Screening crystals that contain sulfur by minimum direct gap

Which of 9 crystals that contain sulfur has a minimum direct gap of 0.90 eV, within 0.10 eV? This is found by calculations with LDA in GPAW, one candidate at a time. For the structures, an earlier relaxation with PBEsol was used.

For each candidate, the mean atomic mass is known in advance. The values are as follows.

\begin{tabular}{lr}
\hline
candidate & mean atomic mass (u) \\
\hline
BaPbS2 (R-3m) & 102.2 \\
ZnBeS2 (P3m1) & 34.6 \\
Li2Ga2TeS3 (C2) & 47.1 \\
InAg3S2 (Ibam) & 83.8 \\
BiSbS3 (Cc) & 85.4 \\
PdPtSe2S2 (P2\_1/c) & 87.3 \\
BeS (zinc blende) & 20.5 \\
Zn3BeS4 (P3m1) & 41.7 \\
RbInS2 (I-42d) & 66.1 \\
\hline
\end{tabular}

Among crystals that contain sulfur, a higher mean atomic mass has mostly been found together with a smaller minimum direct gap. The choice of candidates is guided by this. First, ZnBeS2 is calculated. The result is 3.07 eV. This is too high. So a crystal with a higher mean atomic mass is taken next: RbInS2, with 66.1 u. It gives 1.71 eV. The target is placed at a mean atomic mass of about 84.9 u by a straight line. The nearest candidate left is BiSbS3, with 85.4 u. It gives 0.89 eV. With this crystal, the search is complete after three runs.